This search looks for the biaxial strain in the (0001) plane that brings the band gap of ZrS2 (CdI2 type) to 1.349 eV, to within 0.010 eV, using HSE06 calculations in Quantum ESPRESSO 7.5. A prior relaxation with PBE+D3(BJ) provided the crystal structures for these calculations. Calculations can be performed at -2.4, -1.6, -0.8 and 0 % only.

At -2.4 %, the first run yields 1.221 eV. Only settings on one side of the first run remain, since that run sat at the end of the range and fell below the target. Running -0.8 % gives 1.343 eV. This value is close enough to the target, and the search stops here.